To find a crystal with a Debye temperature of 340.39 K (within 10.00 K) among 11 crystals of space group P3m1, I ran PET-OMat-S calculations in UPET, one candidate after another.

For each candidate, the mean nearest-neighbour distance is known from earlier work, and I've listed it below.

```json
[
  {"candidate": "CdSnP2", "mean nearest-neighbour distance (Å)": 2.54},
  {"candidate": "HfNbMo2C2", "mean nearest-neighbour distance (Å)": 2.16},
  {"candidate": "Ta2CrMoP4", "mean nearest-neighbour distance (Å)": 2.45},
  {"candidate": "TiTaNbN3", "mean nearest-neighbour distance (Å)": 2.16},
  {"candidate": "AlIn2P3", "mean nearest-neighbour distance (Å)": 2.47},
  {"candidate": "Ti3Cr3Al2C4", "mean nearest-neighbour distance (Å)": 2.16},
  {"candidate": "ZrWC", "mean nearest-neighbour distance (Å)": 2.19},
  {"candidate": "Ta3Nb5C8", "mean nearest-neighbour distance (Å)": 2.28},
  {"candidate": "MgPb2Se2S", "mean nearest-neighbour distance (Å)": 2.89},
  {"candidate": "Ga5BAs6", "mean nearest-neighbour distance (Å)": 2.38},
  {"candidate": "MgCd2Se2S", "mean nearest-neighbour distance (Å)": 2.77}
]
```

I chose candidates with one trend in mind: in earlier results for crystals of space group P3m1, those with a larger mean nearest-neighbour distance tend to have a lower Debye temperature. First up was ZrWC, at 390.60 K. Being above the target, this pointed towards a larger mean nearest-neighbour distance, so I took Ta3Nb5C8 next, with a mean nearest-neighbour distance of 2.28 Å, and got 460.67 K. The value for Ta3Nb5C8 moved away from the target rather than towards it, a sign that the mean nearest-neighbour distance alone doesn't decide things. Since the result is above the target, I picked AlIn2P3, whose mean nearest-neighbour distance is larger, at 2.47 Å. It came out at 341.56 K. This crystal fits the target, so no further candidates needed checking.